**Finding the pressure that gives HfSi3C4 (P3m1) its target density**

For HfSi3C4 (P3m1), we are looking for the pressure that gives a density of 5.864 g/cm³ within 0.030 g/cm³. Each run is a PET-OMAD-S calculation in UPET. Only 0, 5, 10, 15 and 20 GPa are open to us as settings for the runs.

First up is the run at 0 GPa, which gives 5.541 g/cm³. Our current value is too low, and pressure raises the density. That tells us which side to search, so the next setting was 10 GPa, giving 5.819 g/cm³. The last step helped but did not reach the target, so we continued to 15 GPa. The result is 5.945 g/cm³. No setting meets the tolerance. The neighbours 10 GPa and 15 GPa bracket the target of 5.864 g/cm³, with 10 GPa nearer at 5.819 g/cm³. Drawing a straight line between their results, we would expect 5.864 g/cm³ at about 11.8 GPa.

All runs from this round are collected below, oldest first.

| pressure (GPa) | density (g/cm³) |
|---|---|
| 0 | 5.541 |
| 10 | 5.819 |
| 15 | 5.945 |